# Finding a chosen density among crystals of space group Fm-3m

Which of these 10 crystals of space group Fm-3m has a density of 6.353 g/cm³, within 0.300 g/cm³? The density is calculated with PBE in VASP, one candidate at a time.

The table below gives the known mean atomic mass for each candidate.

| candidate | mean atomic mass (u) |
|---|---|
| AuI3 | 144.42 |
| Sc3Cu | 49.60 |
| NiPdGe6 | 75.11 |
| Co3Bi | 96.44 |
| VBe3 | 19.49 |
| Lu3Bi | 183.47 |
| Zn | 65.38 |
| ZrSi3 | 43.87 |
| Ti7W | 64.86 |
| Y3Ge6S | 73.46 |

Earlier results for crystals of space group Fm-3m show that those with a higher mean atomic mass mostly have a higher density, which helps guide the choice.

The first candidate is ZrSi3, and its density comes out as 4.235 g/cm³. To bring the value up, a crystal with a higher mean atomic mass is needed. NiPdGe6, with a mean atomic mass of 75.11 u, gives 7.253 g/cm³. A linear estimate based on the last two results gives a mean atomic mass of about 65.79 u. Since Zn is nearest among those left, at 65.38 u, it is calculated next and gives 6.257 g/cm³. This crystal is within the tolerance, and the search is complete.